# Which of the crystals of space group R-3m has the wanted transverse speed of sound?

In this part we want to find which of 12 crystals of space group R-3m has a transverse speed of sound of 5.200 km/s, within 0.200 km/s. The transverse speed of sound is calculated for one candidate at a time with r2SCAN in VASP.

The table below lists the volume per atom of each candidate, taken from earlier calculations.

```
candidate  volume per atom (Å³)
Cs4SeS                   47.814
LaTlS2                   29.357
ScInTe2                  30.916
LaTlSe2                  32.349
LaTlTe2                  38.309
AgInTe2                  27.219
AlNi                     12.195
SiC                      10.941
CrB3                      7.900
Ir                       14.338
BaGeF6                   13.771
Rh                       13.802
```

Previous results for crystals of space group R-3m suggest that the volume per atom and the transverse speed of sound tend to move in opposite directions: a larger volume per atom mostly means a lower transverse speed of sound. We let this guide our choice.

The first candidate is SiC, and its transverse speed of sound comes out as 7.628 km/s. Since this is too high, the next candidate should have a larger volume per atom. We chose AgInTe2 (27.219 Å³) and got 1.662 km/s. Drawing a straight line through the two latest results, we expect the target near a volume per atom of 17.566 Å³. The closest remaining candidate is Ir at 14.338 Å³, which gives 2.878 km/s. The value is below the target, so we picked AlNi, which has a smaller volume per atom (12.195 Å³). Its result is 3.458 km/s. That is where we had to stop. Our results and the search rule point to a volume per atom somewhere between 10.941 Å³ and 12.195 Å³, and none of the candidates left on the list sits in that range. AlNi came closest, with 3.458 km/s.